Here it is shown how one of 13 crystals of space group R3m that contain oxygen can be found with a density within 0.100 g/cm³ of 4.929 g/cm³. Each calculation is made with PBEsol in Quantum ESPRESSO 7.5 and covers a single candidate.

For all candidates, the mean atomic mass is known in advance. It is given in the table below.

| candidate | mean atomic mass (u) |
|---|---|
| GaCuO2 | 41 |
| In2O3 | 56 |
| BaSrTi2O6 | 42 |
| MgZn2CdO4 | 41 |
| CaTiO2F2 | 26 |
| NbVCO | 43 |
| ScGaHgO4 | 54 |
| CuSbSeO | 70 |
| MgZnAl3GaO8 | 26 |
| LiCd5O3F5 | 51 |
| K2IBrO6 | 38 |
| Cr3Fe2O8 | 30 |
| Sc2ZnO4 | 31 |

The choice of candidates can be guided by earlier results for crystals of space group R3m that contain oxygen. In those, the density was mostly higher when the mean atomic mass was higher.

The first candidate is MgZnAl3GaO8, for which a density of 4.490 g/cm³ is obtained. A higher mean atomic mass should bring the value up, so Cr3Fe2O8 is chosen, with 30 u. Its result is 4.868 g/cm³. This crystal is therefore the one that was looked for, and the search is complete.